The question is which of 11 crystals that contain indium has a maximum zone-centre phonon frequency without LO shift of 241.88 cm⁻¹, within 20.00 cm⁻¹. The maximum zone-centre phonon frequency without LO shift is calculated with PET-OMat-S in UPET, one candidate at a time. Earlier calculations already give the mean nearest-neighbour distance of every candidate. They are listed below.

```
candidate	structure	mean nearest-neighbour distance (Å)
TiInFeCo	F-43m	2.626
Sc2InN3	I-4m2	2.127
CaAl2InAs	P3m1	2.756
InNiCuPd	F-43m	2.669
LiIn2H6	P321	1.929
Al2InAsN2	Imm2	2.083
In4CoCu7	P-3m1	2.649
Al2InAsP2	Imm2	2.432
Ga3In3Sb2N4	P3m1	2.276
Sc4AlInIr2	Pmmm	2.859
InPS3	Immm	2.279
```

For crystals that contain indium, earlier results show a lower maximum zone-centre phonon frequency without LO shift mostly in those with a larger mean nearest-neighbour distance. The search follows this.

The search begins with InNiCuPd, whose maximum zone-centre phonon frequency without LO shift is 196.71 cm⁻¹.

Too low. I moved to a smaller mean nearest-neighbour distance with TiInFeCo (2.626 Å), which gives 236.03 cm⁻¹.

This is the crystal in question. The search is finished after two runs.